We search 10 crystals of space group Imm2 for a crystal with an effective electron mass of 0.28 mₑ, accepting deviations up to 0.02 mₑ. Each candidate is calculated separately with PBEsol in VASP 6.6.1.

The starting point is the band gap of the candidates, taken from earlier calculations and given in the following table.

\begin{tabular}{lr}
\hline
candidate & band gap (eV) \\
\hline
AlGa4In2P7 & 1.2 \\
Zn2HgSe2S & 0.4 \\
YGaCu2O4 & 1.2 \\
Na3LiAgBr2Cl3 & 2.7 \\
AlGa2N3 & 2.4 \\
Al2Ga3As5 & 1.0 \\
Mg2ZnBe2O5 & 3.0 \\
CaMgTi2O6 & 2.4 \\
HfSiGePbO8 & 0.7 \\
ZnSiO3 & 2.5 \\
\hline
\end{tabular}

For crystals of space group Imm2, earlier results indicate that a larger band gap mostly comes with a larger effective electron mass, so the next candidate is picked accordingly. The first candidate is Al2Ga3As5, for which the effective electron mass comes out as 0.06 mₑ. To raise the value toward the target, a crystal with a larger band gap is chosen next: AlGa4In2P7, at 1.2 eV, which gives 0.28 mₑ. With this value inside the tolerance, the crystal sought has been found, and the search ends after two runs.